**Selecting a crystal by minimum direct gap among crystals that contain cadmium**

This search looks among 11 crystals that contain cadmium for a minimum direct gap of 0.96 eV, within 0.05 eV, calculating one candidate at a time with r2SCAN in VASP. Structures used here come from an earlier relaxation with PBEsol. Below, the known mean atomic mass is given for each candidate.

| candidate | structure | mean atomic mass (u) |
|---|---|---|
| Zn2Be3Cd2S7 | R3m | 43 |
| Sc2Zn2CdO6 | R3m | 39 |
| MgCdSe2 | Pmn2_1 | 74 |
| Mg2CdO3 | C2/m | 35 |
| Cd3HgS4 | P-43m | 83 |
| Mg2Cd4Te3Se3 | P3m1 | 93 |
| MgCdS2 | P4/mmm | 50 |
| Cd3Se2S | Imm2 | 88 |
| ZnCdO2 | P-4m2 | 52 |
| Mg2ZnCd4Se7 | R3m | 80 |
| MgCd2Se3 | P3m1 | 81 |

In earlier results for crystals that contain cadmium, crystals with a higher mean atomic mass mostly show a smaller minimum direct gap, and the candidates are chosen accordingly.

1. Starting with Sc2Zn2CdO6, the minimum direct gap comes out as 1.88 eV.
2. MgCdSe2 follows, as its mean atomic mass of 74 u is higher and the last result was too high. The result is 2.00 eV.
3. MgCdSe2 moved the result away from the target. Mean atomic mass is evidently not the only factor, and the search continues. Since the result is too high, Mg2Cd4Te3Se3 is chosen for its higher mean atomic mass (93 u). It gives 0.97 eV.

Here the result falls within the tolerance, identifying this crystal as the one looked for.